The task is to identify which of 11 films with (11-20) faces that contain carbon has a density of states near the Fermi level of 0.635 states/eV per atom, within 0.010 states/eV per atom. The density of states near the Fermi level is calculated with PBE in the unnamed plane-wave code, one candidate at a time.

Values of the mean nearest-neighbour distance from earlier calculations are listed below for all candidates.

| candidate | crystal structure | film | mean nearest-neighbour distance (Å) |
|---|---|---|---|
| Nb4PC2S(11-20) | P-6m2 | 5.0 Å | 2.24 |
| Si2GeC(11-20) | P3m1 | 5.2 Å | 2.00 |
| Zr2SnC(11-20) | P6_3/mmc | 6.8 Å | 2.40 |
| In2CN(11-20) | R-3m | 6.7 Å | 2.28 |
| HfNbCN(11-20) | R3m | 4.8 Å | 2.16 |
| HfNbW2C3(11-20) | R3m | 4.7 Å | 2.08 |
| MoSiC2(11-20) | P3m1 | 6.2 Å | 1.88 |
| Si3SnC2(11-20) | P3m1 | 5.3 Å | 1.95 |
| HfNb2VC4(11-20) | R3m | 7.9 Å | 2.10 |
| Ge2PbC(11-20) | P-6m2 | 7.9 Å | 2.13 |
| TiWCN(11-20) | P3m1 | 7.3 Å | 2.07 |

Earlier results for films with (11-20) faces that contain carbon show that those with a larger mean nearest-neighbour distance mostly have a higher density of states near the Fermi level. This guides the choice of candidates. Starting with HfNb2VC4(11-20), one obtains a density of states near the Fermi level of 0.420 states/eV per atom. Since the result is too low, the search moves to a larger mean nearest-neighbour distance. The candidate In2CN(11-20), whose mean nearest-neighbour distance is 2.28 Å, gives 0.588 states/eV per atom. This is too low, so a crystal with a larger mean nearest-neighbour distance is taken next. The choice is Zr2SnC(11-20), with a mean nearest-neighbour distance of 2.40 Å, and it gives 0.704 states/eV per atom. The screening stops here without a result. Taken together, the computed values and the selection rule indicate a mean nearest-neighbour distance between 2.28 Å and 2.40 Å for the wanted crystal, and none of the candidates still untried lies in that range. The value closest to the target of 0.635 states/eV per atom was 0.588 states/eV per atom, obtained for In2CN(11-20).